MgZnO2 (R3m): electron affinity as controlled by thickness of a film with (11-20) faces

Using PBE in VASP, the thickness of a film with (11-20) faces was adjusted from run to run to bring the electron affinity of MgZnO2 (R3m) to 3.57 eV, within 0.01 eV. The available settings are limited to 4.9, 6.5, 8.2 and 9.8 Å.

The first run, at 4.9 Å, gives 3.45 eV.

An undershoot at the very first run, which used the outermost setting, leaves a single direction open. Moving one step in that direction, to 6.5 Å, gives 3.57 eV.

This meets the target within the tolerance, and the search finished after two runs.